# Effective hole mass among crystals that contain scandium

Among 12 crystals that contain scandium, the target is an effective hole mass of 0.5 mₑ to within 0.1 mₑ. Calculations use PBE in PySCF and treat one candidate at a time. Crystal structures were taken from earlier PBEsol relaxations. Values of minimum direct gap from earlier calculations are available for all candidates and are shown in the following table.

| candidate | structure | minimum direct gap (eV) |
|---|---|---|
| Sc5InN6 | P2/m | 0.51 |
| YScAlN3 | P3m1 | 1.46 |
| ScTaO4 | Cmmm | 2.60 |
| ScB3N4 | P-43m | 3.58 |
| ScAl2GaN4 | P3m1 | 3.14 |
| LuScAl2O6 | Fm-3m | 1.77 |
| LaScO3 | P3m1 | 3.78 |
| ScBN2 | P3m1 | 2.00 |
| ScAlInN3 | P3m1 | 2.28 |
| ScAlGaN3 | P3m1 | 2.05 |
| ScNbO4 | P-4m2 | 2.14 |
| Sc2AlInN4 | P4/mmm | 0.84 |

Earlier results show a trend for crystals that contain scandium. Those whose minimum direct gap is larger mostly have a larger effective hole mass, and this guides the selection.

1. We start with ScNbO4: 1.3 mₑ.
2. The result exceeds the target. Moving to a smaller minimum direct gap, we take Sc5InN6 (0.51 eV), which gives 0.4 mₑ.

This value matches the target of 0.5 mₑ within the tolerance, so the search ends with this crystal.